Target ionisation energy: a search among films with (11-20) faces

Goal: find among 11 films with (11-20) faces one with an ionisation energy of 5.962 eV within 0.040 eV. Candidates are calculated one after another using PBE+D3(BJ) in SIESTA. Geometry relaxation was done separately, using PBEsol. The following table gives the band gap of each candidate. All values come from earlier calculations.

| candidate | crystal structure | film | band gap (eV) |
|---|---|---|---|
| Be2CdHgS4(11-20) | P3m1 | 5.6 Å | 2.25 |
| GaInN2(11-20) | P3m1 | 5.0 Å | 0.68 |
| Al4Ga2Sb3As3(11-20) | – | 9 Å, As at the surface | 0.85 |
| Al4Ga2Sb3P3(11-20) | – | 9 Å, P at the surface | 0.67 |
| Al5Sb4As(11-20) | R3m | 8.6 Å | 0.77 |
| MgZnO2(11-20) | R3m | 9.7 Å | 2.04 |
| HgCdTe2(11-20) | P3m1 | 6.9 Å | 1.79 |
| In2AsP(11-20) | R3m | 4.2 Å | 1.74 |
| Al2GaIn2As5(11-20) | R3m | 4.1 Å | 1.78 |
| Ga2InP3(11-20) | P3m1 | 5.9 Å | 0.49 |
| Cs2SnF6(11-20) | P-3m1 | 12.6 Å | 5.09 |

Among films with (11-20) faces, a larger band gap mostly goes with a higher ionisation energy. This is known from earlier results. The search uses it to pick candidates. First: MgZnO2(11-20). Result: 5.231 eV. That is too low. Next comes a crystal with a larger band gap: Be2CdHgS4(11-20), at 2.25 eV. It gives 5.798 eV. Too low. So the next pick has a larger band gap. Cs2SnF6(11-20), with 5.09 eV, gives 7.621 eV. End of search. The band gap of the wanted crystal should be between 2.25 eV and 5.09 eV. That estimate rests on the results and on the search rule. No untried candidate falls in this range. The closest result came from Be2CdHgS4(11-20): 5.798 eV. Total: three runs.